Which of 14 point defects in crystals that contain oxygen has a change in volume per atom of −3.1 %, to within 0.3 %? We calculate the change in volume per atom with LDA in VASP, one candidate at a time. We already have the distance to the site's neighbours for each candidate from previous calculations:

\begin{tabular}{lrrr}
\hline
candidate & crystal structure & defect & mean distance to neighbours (Å) \\
\hline
TiO2 & Cmmm & Bi-doped, +3\% biaxial strain in the (110) plane, cell of 24 atoms & 2.176 \\
Mg3Zn5O8 & Amm2 & 20\% Ni & 1.918 \\
FeH2SO5 & C2/c & N-doped, cell of 36 atoms & 1.037 \\
Si2N2O & Cmc2\_1 & F-doped, cell of 30 atoms & 1.859 \\
TiSiN2O & P2\_1 & 25\% Sc & 2.025 \\
Ba3ZrHf2O9 & P4/mmm & V-doped, cell of 30 atoms & 1.960 \\
Fe2SiO4 & spinel & Nb-doped, cell of 28 atoms & 1.869 \\
AlInCu2O4 & P2/m & 12.5\% As & 2.460 \\
Mg7ZnO8 & Cmmm & Cl-doped, cell of 32 atoms & 2.343 \\
Mg3Zn2CdO6 & P3m1 & Ni-doped, cell of 36 atoms & 1.939 \\
ZnCuO2 & P-4m2 & 12.5\% Ga, +1\% biaxial strain in the (001) plane & 1.860 \\
Sr2TiMnO6 & Fm-3m & F-doped, cell of 40 atoms & 2.004 \\
HfNbSiGeO8 & I-4m2 & 4.17\% N & 1.670 \\
MgO & P4\_2/mnm & Cu-doped, cell of 32 atoms & 1.962 \\
\hline
\end{tabular}

The choice is guided by what earlier results show for point defects in crystals that contain oxygen, namely that a larger distance to the site's neighbours mostly comes with a larger change in volume per atom. We start with Cl-doped Mg7ZnO8, whose change in volume per atom comes out as 6.8 %. The value exceeds the target, so we turn to a crystal with a smaller distance to the site's neighbours. For N-doped FeH2SO5, at 1.037 Å, the result is −3.1 %. This result is within the tolerance of the target value, so the search stops, having needed two runs.